**Finding a crystal with a set density among crystals of three elements**

Out of 9 crystals of three elements, we want the one with a density of 7.2 g/cm³ within 0.3 g/cm³. The density comes from PBEsol calculations in the unnamed code, done candidate by candidate.

Each candidate's mean atomic mass is known in advance and given below.

```
candidate  structure  mean atomic mass (u)
InBAs2          P3m1                  68.9
Mn2ZnS3         C2/c                  45.2
TaMoN2          Imm2                  76.2
PdRh7Mo         Imm2                 102.5
CuAgSn2        P-3m1                 102.2
HfSnS4        P2_1/m                  70.9
SiGeSn2        P-4m2                  84.5
ZrTi3Si8        Amm2                  38.3
Sr2ZnPd2        C2/c                  90.7
```

Earlier results tell us that for crystals of three elements, the density is mostly higher when the mean atomic mass is higher. That guides the choice here. Our first calculation is for CuAgSn2: 8.4 g/cm³. Too high. The next candidate is SiGeSn2, with a lower mean atomic mass of 84.5 u, and it gives 5.1 g/cm³. The linear estimate says a mean atomic mass of about 95.8 u. We pick Sr2ZnPd2, whose mean atomic mass of 90.7 u is the closest available, and obtain 6.5 g/cm³. End of search, three runs in total. To reach 7.2 g/cm³, the crystal would need a mean atomic mass between 90.7 u and 102.2 u, as both the results and the search rule indicate. None of the remaining untried candidates lies there. The closest value we obtained was 6.5 g/cm³, for Sr2ZnPd2.